A search over the biaxial strain in the (001) plane for a desired density in ZrHf3O8 (P-42m)

At which biaxial strain in the (001) plane does the density of ZrHf3O8 (P-42m) come to 9.38 g/cm³, within a tolerance of 0.01 g/cm³? Calculations with PBEsol, carried out in Quantum ESPRESSO 7.5, are used to answer this. Runs were possible at -0.5, 0, +0.5 and +1 % only, and the discussion below is confined to these settings.

At 0 %, the initial calculation yields a value of 9.54 g/cm³.

At +0.5 %, the calculation gives 9.46 g/cm³. This setting was selected because the preceding value was too high and because stretching a crystal usually lowers its density.

A linear estimate based on the last two runs places the target near +1.00 %. The closest setting that can be used is +1 %, and there the result is 9.39 g/cm³.

The result agrees with the target of 9.38 g/cm³ to within the tolerance, so no further runs are required.